The question here is at which biaxial strain in the (010) plane the band gap of InS (C2/m) reaches 0.626 eV, within 0.007 eV, and we answer it with PBE+D3(BJ) calculations in VASP 6.6.1. What we have to work with is a fixed set of settings, namely 0, +1, +2 and +3 %.

Our opening run at +2 % yields 0.689 eV. Too high, but one run alone doesn't show the direction, so we try +1 % next and get 0.726 eV. The linear estimate from the last two runs is about +3.7 %. We take +3 %, as close as we can get, which gives 0.625 eV. That result is within the tolerance, and the search ends.